Bulk modulus across crystals of four elements: searching for a target value

Out of 14 crystals of four elements, the goal is one with a bulk modulus of 165 GPa, within 8 GPa. Candidates are calculated one after another with PET-OMAD-S in UPET 0.3.1.

The mean nearest-neighbour distance of every candidate is available from previous calculations, listed below.

\begin{tabular}{lr}
\hline
candidate & mean nearest-neighbour distance (Å) \\
\hline
In3Ag3TeSe5 (Cm) & 2.746 \\
AlIn3Sb2As2 (C2) & 2.588 \\
ZrHfTi2Si8 (Cm) & 2.524 \\
Al3GaSbAs3 (Cm) & 2.476 \\
Zr3Hf2TiN6 (P3m1) & 2.223 \\
ZrHfW2Mo2 (Imm2) & 2.812 \\
Y2Sc2InN5 (R3m) & 2.316 \\
NbV3Fe4Sb4 (P-43m) & 2.492 \\
BaPb3Se2S2 (R-3m) & 3.035 \\
ZrHfNb2N4 (P-6m2) & 2.210 \\
BaSrCa2Sn2 (Pmn2\_1) & 3.294 \\
Ti6AlInC2 (Pmma) & 2.250 \\
MgSc2AlAg4 (P4/nmm) & 2.826 \\
Ti2Ru3MoSi3 (Amm2) & 2.468 \\
\hline
\end{tabular}

A rule of thumb from earlier work on crystals of four elements: where the mean nearest-neighbour distance is larger, the bulk modulus is mostly lower. This guides the choice here. Starting with In3Ag3TeSe5, the result is 62 GPa. That is too low, so the next candidate should have a smaller mean nearest-neighbour distance: Y2Sc2InN5, with 2.316 Å. It gives 178 GPa. Drawing a straight line through the last two points, the target sits near a mean nearest-neighbour distance of 2.364 Å. The closest remaining crystal is Ti2Ru3MoSi3, at 2.468 Å, which gives 215 GPa. The result for Ti2Ru3MoSi3 moved away from the target. The mean nearest-neighbour distance is a guide here, not the whole story. To bring the value down, the next candidate needs a larger mean nearest-neighbour distance. That is AlIn3Sb2As2, with 2.588 Å, which gives 50 GPa. Fitting a straight line to the last two results gives a mean nearest-neighbour distance of about 2.504 Å. The remaining candidate closest to that is NbV3Fe4Sb4 (2.492 Å), and it comes out at 160 GPa. So this crystal is the one, found after five runs.